We search 13 films that contain silicon for one with an ionisation energy of 4.02 eV to within 0.08 eV, running r2SCAN calculations in GPAW one candidate at a time. From earlier calculations we already know the band gap of each candidate:

| candidate | crystal structure | film | band gap (eV) |
|---|---|---|---|
| Si2Ge3Sn(010) | Imm2 | 6.1 Å, H-capped | 1.236 |
| HfSiC2(11-20) | R3m | 5.0 Å | 0.224 |
| MgSiN2(010) | Pna2_1 | 9.7 Å | 3.507 |
| ZnSiP2(110) | I-42d | 5.7 Å | 0.496 |
| ZrSiC2(10-10) | P6_3mc | 14.2 Å | 0.241 |
| WMoSi2C4(11-20) | P3m1 | 4.6 Å | 0.286 |
| SiGeSn(11-20) | P3m1 | 8.3 Å, H-capped | 1.302 |
| SiGe2(101) | I4_1/amd | 11.6 Å, H-capped | 1.233 |
| SrGaSiH(11-20) | P3m1 | 6.3 Å | 0.151 |
| TiSiC2(11-20) | P3m1 | 4.9 Å | 0.592 |
| Si5Ge(100) | Imm2 | 3.9 Å, H-capped | 2.346 |
| SiO2(100) | rutile | 4.2 Å | 5.633 |
| Si2Sn(100) | I-4m2 | 8.2 Å, H-capped | 1.002 |

Earlier results give us a hint for films that contain silicon. Those whose band gap is larger mostly have an ionisation energy that is higher, so we pick candidates with that in mind. Our first calculation is for WMoSi2C4(11-20), and it gives an ionisation energy of 4.89 eV. We need to come down, so we try a smaller band gap: SrGaSiH(11-20) at 0.151 eV, which gives 4.01 eV. This crystal is the one we were looking for, and the search stops here.